Among 13 sheets that contain chlorine, I looked for one with a work function of 3.777 eV within 0.080 eV, calculating the work function with PBE+D3(BJ) in VASP for one candidate at a time. Earlier calculations provide the mean nearest-neighbour distance for each of the candidates. These values are collected in the table below.

\begin{tabular}{lrr}
\hline
candidate & form & mean nearest-neighbour distance (Å) \\
\hline
TiCl3 & 2 layers & 2.4122 \\
VClO & 2 layers & 2.0817 \\
ZrCl & 2 layers & 2.6277 \\
Nb3Cl8 & single layer & 2.4758 \\
Ca2FeClO3 & single layer & 2.1806 \\
TiClO & 2 layers & 2.1327 \\
Sc4CCl4O & single layer & 2.3858 \\
NbBiCl & 3 layers & 2.6990 \\
Sc5Cl8 & 2 layers & 2.5299 \\
Mg3CuCl8 & single layer & 2.4567 \\
RuCl2O & single layer & 2.1140 \\
YCl & single layer & 2.7661 \\
VCl3 & 2 layers & 2.3693 \\
\hline
\end{tabular}

Earlier results for sheets that contain chlorine show that those with a larger mean nearest-neighbour distance mostly have a smaller work function. I used this trend to guide the choice of candidates.

I started the search with TiClO, whose work function came out as 5.146 eV.

With the result too high, I selected Nb3Cl8, which has a larger mean nearest-neighbour distance of 2.4758 Å. It yielded 4.571 eV.

Since the result is above the target, the next candidate was NbBiCl, with a larger mean nearest-neighbour distance of 2.6990 Å. This gave 3.746 eV.

This agrees with 3.777 eV within the tolerance, so no further candidates needed to be examined.